Question: which of the 9 crystals of space group P4/mmm that contain carbon has a shear modulus of 196.9 GPa, within 4.0 GPa? The shear modulus is calculated with MACE-MPA-0 in MACE 0.3.16, one candidate at a time.

The formation energy of each candidate is known from earlier calculations:

| candidate | formation energy (eV/atom) |
|---|---|
| TiNbPC | −0.554 |
| ZrTaSiC | −0.242 |
| FeCo2SnC | −0.012 |
| TaNbC2 | −0.592 |
| TiTaSiC | −0.090 |
| NbV3C4 | −0.414 |
| NbVC2 | −0.459 |
| PrMn2Ge2C | −0.389 |
| HfTaSiC | −0.236 |

The choice is guided by earlier results for crystals of space group P4/mmm that contain carbon, in which those with a higher formation energy mostly have a lower shear modulus.

First, NbVC2. Result: 175.8 GPa. The result falls short of the target. Next: TiNbPC, whose formation energy is lower (−0.554 eV/atom). Result: 115.0 GPa. Against the rule of thumb, TiNbPC moved the result away from the target. Formation energy alone does not decide, and the search goes on. Since the last result is too low, the next candidate has a lower formation energy: TaNbC2, at −0.592 eV/atom, giving 199.1 GPa. The result matches the target 196.9 GPa, so this is the crystal looked for. The search stops after three runs.